I looked for the biaxial strain in the (100) plane at which MnCo4Ni3 (P-4m2) has a strain normal to the plane of 3.003 %, allowing 0.300 % either way, and used PET-OMat-S in UPET 0.3.1 for every run. The available settings are -3, -1.5, +1.5 and +3 %. No runs are possible between or beyond these values.

My first run was at -1.5 %. It gave 1.611 %. The value so far is too low. Since a crystal that is stretched in a plane usually gets thinner across it, I moved to -3 %, which gave 3.068 %. Since this lies within the tolerance, no further runs were needed. The search took two runs in total.